A search among crystals that contain gallium for a given density of states near the Fermi level

The question here is which of 14 crystals that contain gallium has a density of states near the Fermi level of 0.38 states/eV per atom, within 0.03 states/eV per atom, where the density of states near the Fermi level is calculated with PBEsol in VASP one candidate at a time. The table below collects the mean nearest-neighbour distance for every candidate, taken from earlier calculations.

| candidate | mean nearest-neighbour distance (Å) |
|---|---|
| Ga3Sb2P (P3m1) | 2.4969 |
| Na6ZnGa2 (R-3m) | 2.8738 |
| GaMo3 (Pm-3n) | 2.5305 |
| Ga4SbAsP4 (R3m) | 2.3944 |
| Ti2GaRh (Pmmm) | 2.7049 |
| Ta2GaC (P6_3/mmc) | 2.3238 |
| Mn3Ga (I4/mmm) | 2.5404 |
| AlGaAsN (Pmc2_1) | 2.0681 |
| GaB2Sb3 (P3m1) | 2.3510 |
| GaRe3 (Cmcm) | 2.6150 |
| La2GaPd2As (Imm2) | 2.7102 |
| VGaS2 (R-3m) | 2.3985 |
| YGa2 (P6/mmm) | 2.6492 |
| ScCrGa2 (P4/mmm) | 2.6770 |

Among crystals that contain gallium, a larger mean nearest-neighbour distance has mostly gone together with a higher density of states near the Fermi level in earlier results. We use this to choose the next candidate.

1. The first candidate is Ti2GaRh, and its density of states near the Fermi level comes out as 1.01 states/eV per atom.
2. That is too high, so a crystal with a smaller mean nearest-neighbour distance is next: Ta2GaC, whose mean nearest-neighbour distance is 2.3238 Å. It gives 0.38 states/eV per atom.

This is the crystal we were looking for, so the search ends here, after two runs.